To find the biaxial strain in the (0001) plane that brings the density of Co3Ir (P-6m2) to 13.513 g/cm³ within 0.040 g/cm³, runs with PBEsol in GPAW 26.7.0 are made at several settings. Runs could be performed at -2, -1, 0, +1 and +2 % and at no other settings.

The search begins at 0 %, which gives 13.129 g/cm³. The value so far was too low. Since stretching a crystal usually lowers its density, the next run moved to -1 %, which gave 13.314 g/cm³. Drawing a straight line through the last two results puts the target near -2.1 %, so the next run is at -2 %, the closest setting available. It gives 13.506 g/cm³. That result is within the tolerance, and no further runs were needed.